Locating the share of Br replaced by I at which CsTlBr3 (cubic perovskite) attains a prescribed formation energy

This section follows a search for the share of Br replaced by I that gives CsTlBr3 (cubic perovskite) a formation energy of −0.9908 eV/atom, within 0.0100 eV/atom, the formation energy being calculated with PBE in GPAW. The search is confined to the settings 0, 33.3, 66.7 and 100 %, since these are the only ones at which a run can be made.

The search opens with a run at 0 %, which gives −1.2142 eV/atom.
Since the first run used a boundary setting and fell short of the target, there was no choice about the direction in which to proceed. The following run, with 33.3 %, gave −1.1376 eV/atom.
Drawing a straight line through the last two points, one expects the target near 97 %. The run at 100 %, the nearest setting to this, yields −0.9960 eV/atom.
The result falls within the tolerance of the target, and the search is complete after three runs.